Using PBEsol in GPAW 26.7.0, the biaxial strain in the (0001) plane was adjusted from run to run to bring the mean nearest-neighbour distance of HfTiNbN3 (P3m1) to 2.161 Å, within 0.001 Å. The available settings are limited to -2.4, -1.6, -0.8 and 0 %.

A first calculation at 0 % returns 2.169 Å.

The current value is too high, and stretching a crystal usually moves its atoms apart. The search therefore continued with -0.8 %, which produced 2.163 Å.

Moving further in the same direction, to -1.6 %, gives 2.158 Å.

Between the neighbouring settings -1.6 % and -0.8 % the result passes through 2.161 Å, but no available setting lands within the tolerance. The best is -0.8 %, which gave 2.163 Å. By linear interpolation the target would be reached at about -1.12 %.